Goal: a minimum direct gap of 2.56 eV ± 0.01 eV for LaScAl2O6 (P4/mmm), by varying the pressure. Calculations: rev-vdW-DF2, CP2K. The geometries come from an earlier relaxation with PBE. The calculations can be run at 0, 5, 10 and 15 GPa and at no other setting.

At 0 GPa: 2.45 eV.

With the extreme setting the value is too low, which leaves settings on one side only. 5 GPa comes next and gives 2.49 eV.

Drawing a straight line through the last two results gives roughly 13.7 GPa. The closest setting, 15 GPa, yields 2.56 eV.

This lies within the tolerance. Done after three runs.